We search 11 crystals of four elements for a volume per atom of 14.812 Å³, allowing a tolerance of 1.000 Å³. Each candidate is treated individually with VASP at the PBE level. For every candidate, the mean atomic mass is available beforehand and is summarized in the table.

| candidate | structure | mean atomic mass (u) |
|---|---|---|
| KTeSeO6 | Imma | 37.96 |
| TiNbVN3 | C2/m | 38.96 |
| Ca2Ir2SO5 | Cm | 57.67 |
| LaFeNi8Ge4 | Fmm2 | 68.20 |
| Al3Ga2BN6 | P31m | 26.27 |
| Y2Sc2AlN5 | I4mm | 36.47 |
| V2CoRuSi2 | Pmn2_1 | 53.01 |
| CsInTeSe | Fmmm | 113.58 |
| SrCa4Ni17As8 | Amm2 | 61.50 |
| Zn5TeSe2S2 | I-4m2 | 67.66 |
| NaCaLaI6 | P312 | 107.04 |

The choice of the next candidate is informed by earlier results for crystals of four elements, in which the volume per atom tends to be larger where the mean atomic mass is higher.

The search starts with NaCaLaI6, which gives 43.514 Å³. The value lies above the target. The next candidate, KTeSeO6, has a lower mean atomic mass of 37.96 u and gives 14.511 Å³. Accordingly, this is the crystal in question, and the search ends here.